The formation energy of 15 crystals of four elements is calculated one candidate at a time, with LDA in SIESTA 5.4.2, until one comes within 0.1000 eV/atom of −2.0134 eV/atom. Values of mean nearest-neighbour distance from earlier calculations are available for all candidates and are given below.

| candidate | mean nearest-neighbour distance (Å) |
|---|---|
| BaHf2PbO6 (Pmm2) | 2.1707 |
| Sr2ZrPdO6 (Fm-3m) | 2.1248 |
| MgZn3Se2S2 (Cm) | 2.3706 |
| Li2H2SeO (Pm) | 1.4770 |
| TaSnSe2S2 (C2/m) | 2.5372 |
| GaInAsP (Pmc2_1) | 2.4172 |
| SnPbSbH (Amm2) | 2.6758 |
| Li3Ag3BrF5 (P3m1) | 2.2245 |
| Zn2Cd3Hg3Se8 (Cmm2) | 2.5139 |
| Mg2Zn2Te3S (Pmm2) | 2.5284 |
| Cd6Te4SeS (Cm) | 2.6542 |
| AlB2PN2 (Cm) | 1.5907 |
| Ta2W2TeSe7 (Cm) | 2.5608 |
| Al4NiRhMo2 (R-3m) | 2.5483 |
| V2CoPtSi4 (Pm) | 2.3588 |

Among crystals of four elements, earlier calculations indicate that those with a larger mean nearest-neighbour distance generally also have a higher formation energy, and the selection was made on this basis.

1. Ta2W2TeSe7 is calculated first and gives −0.6193 eV/atom.
2. To lower the result, a candidate with a smaller mean nearest-neighbour distance is selected: Sr2ZrPdO6 (2.1248 Å), giving −2.8774 eV/atom.
3. The straight line through the two latest results indicates a mean nearest-neighbour distance of about 2.2916 Å. Among those left, Li3Ag3BrF5, at 2.2245 Å, is nearest. It yields −2.0049 eV/atom.

As the result lies within the tolerance, the search ended with this crystal.